Target: a density of 6.85 g/cm³ for SnBi2Te4 (I-4m2), within 0.01 g/cm³, reached by adjusting the strain along [001] under uniaxial stress. Each run is a PBE calculation in GPAW 26.7.0. Only the settings -1, -0.5, 0, +0.5 and +1 % can be used for runs.

At -1 %, the first result is 6.98 g/cm³. So far the result is too high. It is known that stretching a crystal usually lowers its density. The next setting was therefore -0.5 %, which gave 6.95 g/cm³. The last two runs, joined by a straight line, point to about +1.17 %. At +1 %, the nearest available, 6.85 g/cm³ is obtained. This is close enough to the target. The search was completed in three runs.

All runs described above are listed below in the order in which they were made.

```
strain (%)  density (g/cm³)
-1                     6.98
-0.5                   6.95
1                      6.85
```